Among 11 crystals of space group Cm, I searched for one whose maximum zone-centre phonon frequency without LO shift equals 305.1 cm⁻¹ to within 30.0 cm⁻¹, using r2SCAN calculations in the unnamed plane-wave code, one candidate at a time.

From earlier calculations, I have the following values of volume per atom for the candidates.

| candidate | volume per atom (Å³) |
|---|---|
| HfTi2Pb3O9 | 13.270 |
| SnPb3TeSe3 | 30.998 |
| CuAg2C3S3N3 | 20.525 |
| Mg4Te3S | 30.660 |
| Sc3AlGaN5 | 10.430 |
| Ga3BSb3N | 21.900 |
| HfTiO4 | 13.282 |
| In2SiGeO7 | 12.453 |
| ZnGaCuSe3 | 22.152 |
| In4SbAsP2 | 28.660 |
| AlGaW2S8 | 19.151 |

I picked the next candidate using a trend seen in earlier results for crystals of space group Cm, where those with a larger volume per atom mostly have a lower maximum zone-centre phonon frequency without LO shift.

1. For the first candidate, HfTi2Pb3O9, the calculation gives 818.3 cm⁻¹.
2. Because this is too high, I picked CuAg2C3S3N3 next, with a larger volume per atom (20.525 Å³). The calculation yields 2203.4 cm⁻¹.
3. This does not follow the rule of thumb: CuAg2C3S3N3 lies further from the target. The volume per atom alone therefore does not decide the result, and I continued. To bring the result down, I turned to SnPb3TeSe3, which has a larger volume per atom of 30.998 Å³. Its result is 124.5 cm⁻¹.
4. Drawing a straight line through the two most recent results gives a volume per atom of roughly 30.088 Å³. I therefore calculated Mg4Te3S (30.660 Å³), the nearest candidate left, and obtained 309.1 cm⁻¹.

This crystal is therefore the one I was looking for.